Among 10 crystals that contain zinc, we want one with a minimum direct gap of 1.05 eV, give or take 0.10 eV. The calculations use PBE in CP2K and treat one candidate per run. The relaxation of the structures was carried out with PBEsol, before the calculations reported here. The following table gives the known mean atomic mass of each candidate.

<table>
<tr><th>candidate</th><th>mean atomic mass (u)</th></tr>
<tr><td>Sc2Zn2AlGaO8 (Pm)</td><td>31.8</td></tr>
<tr><td>Mg3ZnO4 (Cmmm)</td><td>25.3</td></tr>
<tr><td>Mg3ZnO4 (R-3m)</td><td>25.3</td></tr>
<tr><td>ZnSnO3 (R3c)</td><td>46.4</td></tr>
<tr><td>Zn5Te3Se2 (R3m)</td><td>86.8</td></tr>
<tr><td>Sc3Zn2AlO8 (R-3m)</td><td>30.0</td></tr>
<tr><td>MgZn5S6 (R3)</td><td>45.3</td></tr>
<tr><td>Cu2ZnSnS4 (I-4)</td><td>54.9</td></tr>
<tr><td>Mg3ZnO4 (Pmm2)</td><td>25.3</td></tr>
<tr><td>MgZnGe2O6 (R3)</td><td>33.1</td></tr>
</table>

Among crystals that contain zinc, a higher mean atomic mass has mostly gone with a smaller minimum direct gap in earlier results, and the search uses this to choose the next candidate. Our first calculation, for MgZn5S6, gives a minimum direct gap of 2.35 eV. That is too high, so the next candidate has a higher mean atomic mass: ZnSnO3, with 46.4 u. It gives 1.24 eV. The result is above the target. We move to a crystal with a higher mean atomic mass, Cu2ZnSnS4 at 54.9 u, and obtain 0.19 eV. After three runs, the workflow stops without finding a suitable crystal. The earlier results and the search rule point to a mean atomic mass between 46.4 u and 54.9 u. No candidate left to try lies in that interval, and the nearest value we obtained was 1.24 eV, for ZnSnO3.